### Screening films with (11-20) faces by ionisation energy

Among 13 films with (11-20) faces, we look for an ionisation energy of 5.596 eV, with a tolerance of 0.050 eV. The ionisation energy is calculated with LDA in SIESTA, one crystal after another. Structure relaxation had been done separately, with r2SCAN.

From earlier calculations, the candidates have the following band gaps.

| candidate | crystal structure | film | band gap (eV) |
|---|---|---|---|
| MgZn2Cd2Te5(11-20) | R3m | 6.7 Å | 1.850 |
| Ga2In3As5(11-20) | R3m | 8.4 Å | 1.009 |
| LiTaO2(11-20) | P6_3/mmc | 7.2 Å | 0.223 |
| Zr2HfS6(11-20) | P-3m1 | 4.7 Å | 0.259 |
| Ge4SnTe4Se(11-20) | R3m | 4.2 Å | 0.878 |
| Ga2In3As3P2(11-20) | R3m | 6.2 Å | 0.489 |
| CdHgSeS(11-20) | P3m1 | 4.2 Å | 2.033 |
| Mg3HgSe2S2(11-20) | P3m1 | 6.2 Å | 2.203 |
| Pb2TeS(11-20) | R-3m | 8.9 Å | 1.081 |
| Al3GaInP5(11-20) | R3m | 3.9 Å | 2.118 |
| GaP(11-20) | wurtzite | 7.7 Å | 1.673 |
| Si(11-20) | R-3 | 7.0 Å, H-capped | 1.229 |
| YAlO3(11-20) | R-3c | 5.3 Å | 4.058 |

For films with (11-20) faces, earlier results suggest that the band gap and the ionisation energy tend to rise together. That helps in choosing which candidate to try.

1. The first candidate is Ga2In3As3P2(11-20), and its ionisation energy comes out as 5.219 eV.
2. We need a higher value, so we choose Ga2In3As5(11-20) with its larger band gap of 1.009 eV. It gives 5.081 eV.
3. With Ga2In3As5(11-20), we moved away from the target, which the rule of thumb did not predict. The band gap alone does not decide the outcome. The search continues. Since the value is too low, we move to GaP(11-20), which has a larger band gap (1.673 eV). The result is 5.565 eV.

This is the crystal we were after, which ends the search after three runs.